Candidates: 10 crystals of space group P2_1. The effective electron mass of each is calculated in turn with r2SCAN in GPAW until one reaches 0.22 mₑ within 0.01 mₑ. For each candidate, minimum direct gap is already available from earlier calculations:

| candidate | minimum direct gap (eV) |
|---|---|
| SiO2 | 6.4 |
| KAgGeS3 | 2.4 |
| LiAgGeS3 | 2.1 |
| SiCO4 | 7.4 |
| ZrGeO4 | 3.9 |
| Zn2SiGeN4 | 3.2 |
| SiGeAs2O | 1.4 |
| NaAgGeS3 | 1.9 |
| ZnCd3Se4 | 1.2 |
| Pt2PN3 | 0.6 |

The choice of candidate follows a trend seen in earlier results for crystals of space group P2_1. There, a larger minimum direct gap mostly comes with a larger effective electron mass. Starting with Zn2SiGeN4, the calculated effective electron mass is 0.27 mₑ. The last value is too high. Moving to a smaller minimum direct gap, the next candidate is KAgGeS3, with 2.4 eV. It gives 0.46 mₑ. The value for KAgGeS3 is further from the target than before, which the rule of thumb does not predict. Other factors besides the minimum direct gap apply, and the search proceeds. Since the value exceeds the target, Pt2PN3 is chosen next for its smaller minimum direct gap of 0.6 eV. Result: 0.22 mₑ. This crystal is the one sought. The search is complete.